# A screen of crystals that contain hafnium by maximum zone-centre phonon frequency without LO shift

The aim is to find, among 13 crystals that contain hafnium, a crystal whose maximum zone-centre phonon frequency without LO shift is 211.1 cm⁻¹ to within 20.0 cm⁻¹. Candidates were calculated one after another using PBEsol in GPAW. The following table lists the volume per atom of each candidate, taken from earlier calculations.

| candidate | structure | volume per atom (Å³) |
|---|---|---|
| Y2Hf2O7 | Fd-3m | 12.81 |
| HfSiGe2 | P-4m2 | 24.47 |
| Hf2GeSnO8 | Cmmm | 11.68 |
| HfTi2SnO8 | P2 | 12.67 |
| HfCo2 | cubic Laves | 13.03 |
| HfNbN2 | Pmm2 | 11.14 |
| BaHf2PbO6 | Pmm2 | 14.38 |
| BaHfTe3 | Pnma | 33.02 |
| ZrHfSiC | P4/mmm | 15.72 |
| Zr3HfN4 | P4/mmm | 11.66 |
| HfO2 | rutile | 12.55 |
| CaMgHfGe2 | Cmmm | 20.30 |
| HfMo2SiC4 | P3m1 | 12.74 |

For crystals that contain hafnium, earlier results indicate that the maximum zone-centre phonon frequency without LO shift is mostly lower where the volume per atom is larger. The choice of candidates follows this tendency.

For ZrHfSiC, the first candidate, the calculated maximum zone-centre phonon frequency without LO shift is 475.9 cm⁻¹.

To lower the result, a candidate with a larger volume per atom is needed. HfSiGe2, at 24.47 Å³, gives 329.5 cm⁻¹.

Linear estimate from the last two results: a volume per atom of about 31.55 Å³. The closest remaining candidate is BaHfTe3, at 33.02 Å³. It gives 172.7 cm⁻¹.

With three runs completed, the search is closed without a result. The wanted crystal is expected to have a volume per atom somewhere between 24.47 Å³ and 33.02 Å³, according to the results and the rule followed throughout, and no untried candidate meets this condition. The closest value was 172.7 cm⁻¹, found for BaHfTe3.